Goal of this workflow: among 10 crystals of space group I4/mcm, find one whose minimum direct gap is within 0.2 eV of 9.3 eV. The candidates are calculated one at a time in VASP at the HSE06 level. Before these calculations, the crystal structures had been relaxed with PBEsol.

The table below lists the mean atomic mass of each candidate, which is already known.

| candidate | mean atomic mass (u) |
|---|---|
| NaInTe2 | 98 |
| KInTe2 | 102 |
| LaLuO3 | 72 |
| KHF2 | 20 |
| SrHfO3 | 63 |
| SrTiO3 | 37 |
| LuScO3 | 54 |
| SrZrO3 | 45 |
| SrMnO3 | 38 |
| TiPb3O5 | 83 |

For crystals of space group I4/mcm, earlier calculations suggest that as mean atomic mass rises, minimum direct gap tends to fall. The choice of the next candidate follows this trend.

We start with SrHfO3, which gives 5.8 eV.

We need to go up, so we try KHF2, whose mean atomic mass of 20 u is lower. The calculation gives 9.4 eV.

This is the crystal we were looking for, and the search ends here.